Using PBEsol in FLEUR MaX-R8.1, we search for the thickness of a film with (110) faces that gives MgO (rock salt) a minimum direct gap of 1.2 eV, within 0.1 eV. Before these calculations, the structures were relaxed with a different method, PBE. The settings available for the runs were 4.5, 9, 13.5 and 18 Å, and no others.

The search begins at 13.5 Å, with a result of 2.1 eV. The value is above the target. With only one run we cannot tell which direction helps, so we try 9 Å as well, which gives 2.0 eV. We are closer, but not there yet, so we continue in the same direction to 4.5 Å, which gives 1.2 eV. With this result inside the tolerance, we can stop the search.

The runs discussed so far are summarised below in the order in which they were performed.

| thickness (Å) | minimum direct gap (eV) |
|---|---|
| 13.5 | 2.1 |
| 9 | 2.0 |
| 4.5 | 1.2 |